Finding the biaxial strain in the (001) plane that gives LiNbSO2 (Cc) a chosen band gap

This section asks what biaxial strain in the (001) plane brings the band gap of LiNbSO2 (Cc) to 0.576 eV. A tolerance of 0.007 eV applies, and the calculations use PBE in CP2K. The crystal structures were relaxed beforehand with PBEsol. Runs can be carried out at 0, +0.75, +1.5 and +2.25 %, and at no other setting.

The first setting tried is 0 %. It gives 0.720 eV. The opening run, at an outermost setting, returned a value above the target. All remaining candidates lie on one side of it. The search continues with +0.75 %, which gives 0.670 eV. Fitting a straight line through the last two runs suggests about +2.16 %. At +2.25 %, the nearest available setting, the value is 0.574 eV. This meets the target of 0.576 eV within the tolerance. Three runs were needed in total.